Target: a mean nearest-neighbour distance of 2.14 Å, within 0.03 Å. Candidates: 15 crystals of space group P3m1. Each is calculated in turn with LDA in VASP.

Known mean atomic mass for each candidate:

| candidate | mean atomic mass (u) |
|---|---|
| SiSnPb2 | 140 |
| GaAl3N4 | 26 |
| YScAlN3 | 34 |
| ScAuSeS | 88 |
| VMoN2 | 44 |
| WSi3C4 | 40 |
| GaInB2Sb2P2 | 64 |
| Al2InSb3 | 89 |
| Al2BiAs | 84 |
| Al3AsPN | 33 |
| Ga4In4Se7S | 83 |
| ZnCuO2 | 40 |
| SrSiCO | 36 |
| LiFeSeS | 43 |
| HgCdSe2 | 118 |

For crystals of space group P3m1, mean atomic mass and mean nearest-neighbour distance mostly rise together: a higher mean atomic mass, a larger mean nearest-neighbour distance. This guides which candidate comes next.

Run 1 is VMoN2. Its mean nearest-neighbour distance comes out as 2.08 Å. This is too low. The next candidate is Ga4In4Se7S, whose mean atomic mass is higher, at 83 u. It gives 2.51 Å. That is too high. So the next candidate has a lower mean atomic mass: GaInB2Sb2P2, with 64 u. It gives 2.16 Å. This crystal meets the target. Done.